## Which biaxial strain in the (001) plane gives Na2S (antifluorite) the wanted mean nearest-neighbour distance

Calculations with PBE+D3(BJ) in GPAW determine at which biaxial strain in the (001) plane the mean nearest-neighbour distance of Na2S (antifluorite) reaches 2.793 Å, to within 0.001 Å. No setting other than -0.5, 0, +0.5 and +1 % can be run.

The first run, at 0 %, gives 2.786 Å. It is known that stretching a crystal usually moves its atoms apart. The value so far is too low, so the search continues with +0.5 %, which yields 2.793 Å. This is within the tolerance, so the search ends.